**Maximum zone-centre phonon frequency without LO shift of LiF (rock salt) as a function of pressure**

For LiF (rock salt), the pressure is sought at which the maximum zone-centre phonon frequency without LO shift equals 373.79 cm⁻¹, within 8.00 cm⁻¹. Calculations with PBE, carried out in Quantum ESPRESSO, provide the answer. Only the settings 0, 5, 10, 15 and 20 GPa are accessible to calculation.

The first run, at 0 GPa, gives 270.50 cm⁻¹.

The first run used a setting at one end of the available range, and its result was too low. Only settings on one side therefore remain, and the next run uses 10 GPa, which gives 369.26 cm⁻¹. It agrees with the target of 373.79 cm⁻¹ within the tolerance, which concludes the search.